Calculations with optB88-vdW in CP2K, one candidate at a time, should find which of 11 sheets that contain selenium has a minimum direct gap of 1.52 eV within 0.02 eV. Earlier calculations give the mean nearest-neighbour distance of each candidate, as the following table lists.

| candidate | form | mean nearest-neighbour distance (Å) |
|---|---|---|
| BiSbTe2Se | single layer | 3.0697 |
| W2Se3S | single layer | 2.4920 |
| Bi5SbSe9 | single layer | 2.9126 |
| BiSbTeSe2 | single layer | 2.9600 |
| MoSeS | single layer | 2.4836 |
| PtSnSe4 | 2 layers | 2.5949 |
| Mo2SeS3 | single layer | 2.4508 |
| ZrSe2 | single layer | 2.7122 |
| W2TeSe3 | single layer | 2.5917 |
| PtSe2 | single layer | 2.5422 |
| WSe2 | 2 layers | 2.5612 |

Among sheets that contain selenium, a larger mean nearest-neighbour distance mostly goes with a smaller minimum direct gap, as earlier results show. The search uses this to choose its candidates.

1. A first calculation for Bi5SbSe9 yields 1.05 eV.
2. The result lies below the target. We therefore turn to W2Se3S, whose mean nearest-neighbour distance of 2.4920 Å is smaller, and obtain 1.57 eV.
3. From a straight line through the last two results, the target corresponds to a mean nearest-neighbour distance of about 2.5324 Å. Of the crystals left, PtSe2 (2.5422 Å) fits best and returns 1.52 eV.

So the search ends here, with the crystal it looks for.